This search goes through 13 crystals of space group Pm one at a time, calculating the volume per atom with LDA in CP2K, until one reaches 10.015 Å³ within 0.700 Å³.

The mean atomic mass of every candidate is already known and is listed below.

```json
[
  {"candidate": "Ni3Si2Ge", "mean atomic mass (u)": 51},
  {"candidate": "Mo4Te3S5", "mean atomic mass (u)": 77},
  {"candidate": "Al6Sb3As2P", "mean atomic mass (u)": 59},
  {"candidate": "Si3SnPbC3", "mean atomic mass (u)": 56},
  {"candidate": "Ga4Te2SeS", "mean atomic mass (u)": 81},
  {"candidate": "ScAl2GaP4", "mean atomic mass (u)": 37},
  {"candidate": "Mg2ZnAl2Si3N8", "mean atomic mass (u)": 23},
  {"candidate": "Hg4Te2SeS", "mean atomic mass (u)": 146},
  {"candidate": "TiVSiGe", "mean atomic mass (u)": 50},
  {"candidate": "Mg4Te2SeS", "mean atomic mass (u)": 58},
  {"candidate": "Al3InSb2As2", "mean atomic mass (u)": 74},
  {"candidate": "Al2GaInSbAs3", "mean atomic mass (u)": 73},
  {"candidate": "Zr2I3Br3", "mean atomic mass (u)": 100}
]
```

Among crystals of space group Pm, a higher mean atomic mass has mostly gone with a larger volume per atom in earlier results. The search uses this as a guide.

The calculation for Si3SnPbC3, the first candidate, gives 14.788 Å³. That is too high, so a crystal with a lower mean atomic mass is next: ScAl2GaP4, whose mean atomic mass is 37 u. It gives 21.142 Å³. The result for ScAl2GaP4 moved away from the target, against the rule of thumb, so mean atomic mass is not all that counts. The search goes on. As the result is above the target, the next candidate should have a lower mean atomic mass. Mg2ZnAl2Si3N8, at 23 u, comes out at 10.299 Å³. That is the one. Three runs in all.